### Which of the films with (100) faces has the desired ionisation energy?

Which of 9 films with (100) faces has an ionisation energy of 5.54 eV, within 0.04 eV? To find out, the ionisation energy is calculated for one candidate at a time with PBE in VASP 6.6.1.

Before the search begins, it helps to recall the band gap of each candidate, which earlier calculations have already provided. These values are given in the following table.

```
candidate	crystal structure	film	band gap (eV)
Na3AsSe4(100)	P-42_1c	14.8 Å	0.798
GaAlN2(100)	Pmn2_1	7.9 Å	2.105
SiGeO4(100)	P-42_1m	6.5 Å	2.851
NaZnSb(100)	P4/nmm	4.5 Å	0.354
MgZnO2(100)	Ama2	11.5 Å	1.825
LiAg3Cl4(100)	C2/m	19.1 Å	1.613
Sr2ZrSnO6(100)	I4/m	5.8 Å	2.961
In3SbAs2(100)	Imm2	4.5 Å	1.304
Al5As2P3(100)	–	8 Å, As at the surface	1.353
```

Among films with (100) faces, a larger band gap has mostly gone together with a higher ionisation energy in earlier results, and the search uses this to decide which candidate to try.

1. For the first candidate, NaZnSb(100), the ionisation energy is found to be 3.41 eV.
2. Because the last value is too low, the next candidate should have a larger band gap. MgZnO2(100), at 1.825 eV, is chosen and yields 5.58 eV.

This is within the tolerance around the target of 5.54 eV, so the crystal sought has been found.